The aim of this experiment is to find the biaxial strain in the (001) plane at which ScAl4InN6 (Cm) has a minimum direct gap of 2.539 eV, with a tolerance of 0.040 eV. The runs use PBE in VASP. Calculations are available only at the following settings: -3, -1.5, 0, +1.5 and +3 %.

Starting at 0 %, the result is 2.824 eV. A second run at +1.5 % is needed, as the value is too high and one point alone cannot show which way to go. It yields 2.546 eV. That is within the tolerance, and no further run is needed.